### Adjusting pressure to bring SiSnPbC (P3m1) to a target density

Target for SiSnPbC (P3m1): a density of 7.44 g/cm³, within 0.03 g/cm³. I vary the pressure and calculate each setting with rev-vdW-DF2 in VASP. The settings available to me are 0, 1.5, 3 and 4.5 GPa, and no others.

Starting point: 0 GPa, giving 7.07 g/cm³. Pressure raises the density. With the current value too low, that points me to 1.5 GPa, and the run there gives 7.26 g/cm³. A straight line through the last two runs reaches the target at about 2.9 GPa. The nearest available setting is 3 GPa, which gives 7.42 g/cm³. The result matches the target of 7.44 g/cm³ closely enough, so I end the search.

Table of all runs so far, in the order made:

| pressure (GPa) | density (g/cm³) |
|---|---|
| 0 | 7.07 |
| 1.5 | 7.26 |
| 3 | 7.42 |